At which share of Pt replaced by Sn does the mean nearest-neighbour distance of Pt2Se3S (single layer) reach 2.452 Å, within 0.009 Å? This is determined by calculations with r2SCAN in GPAW 26.7.0. No settings other than 0, 25, 50, 75 and 100 % can be run.

Starting at 75 %, a value of 2.545 Å is found. The value is above the target. A second run at 100 % is made to find the direction and gives 2.651 Å. The linear estimate is about 53 %. Nearest setting: 50 %. Result: 2.498 Å. By a straight line through the two latest results, the target lies at about 35 %. The run at 25 %, nearest to it, gives 2.477 Å. Not far enough yet. The next run is at 0 %: 2.455 Å. This falls within the tolerance, so no further settings were tried.